Which of 9 crystals of three elements has a transverse speed of sound of 4.567 km/s, within 0.100 km/s? The transverse speed of sound is calculated for one candidate at a time, with r2SCAN+rVV10 in the unnamed plane-wave code. The mean nearest-neighbour distance of every candidate is known from earlier calculations. Here they are.

```
candidate                 mean nearest-neighbour distance (Å)
Y2Si2O7 (P2_1/m)                                        1.723
ZrGe3O8 (Cmmm)                                          1.907
ScInO3 (R-3)                                            2.073
Lu2Hf2O7 (Fd-3m)                                        2.106
CaBe3O4 (I-42m)                                         1.732
TaCu3Se4 (P-43m)                                        2.437
Ga2Te2S (Cc)                                            2.434
YAlO3 (cubic perovskite)                                1.989
In2SbP (P3m1)                                           2.624
```

The rule for crystals of three elements is simple. A larger mean nearest-neighbour distance mostly comes with a lower transverse speed of sound. So mean nearest-neighbour distance guides the search.

1. Start with ScInO3. The result is 3.700 km/s.
2. The value is too low. A smaller mean nearest-neighbour distance should help, so we try ZrGe3O8 (1.907 Å). It gives 4.599 km/s.

This is the crystal we were looking for.